This section determines, by PBEsol calculations in VASP 6.6.1, the share of S replaced by Te for which the lattice parameter c of CdHgSeS (R3m) is 20.99 Å, within 0.05 Å. No settings other than 0, 25, 50, 75 and 100 % are accessible to calculation.

At 100 %, the first run yields 21.85 Å. At the limit of the range the value obtained was higher than required. The search therefore moves inward to 50 %, for which the calculation gives 21.25 Å. A straight line through the last two runs reaches the target at about 28 %. The nearest available setting, 25 %, gives 20.98 Å. This satisfies the tolerance. In total the search comprised three runs.